We search for the strain along [001] under uniaxial stress that brings the minimum direct gap of PtS (P4_2/mmc) to 1.80 eV ± 0.01 eV, using HSE06 in VASP 6.6.1. The calculations start from structures that had already been relaxed with PBEsol. Runs are restricted to -2.25, -1.5, -0.75 and 0 %, with no intermediate settings possible.

The search begins at -1.5 %, with a result of 1.90 eV. This is too high, and one run does not show which way to go. A second run at -2.25 % gives 1.95 eV. A straight line through the two latest results crosses the target at roughly 0.00 %. With 0 % as the nearest available setting, the run gives 1.80 eV. With the result this close to 1.80 eV, within the tolerance, no further runs are needed. The search took three runs.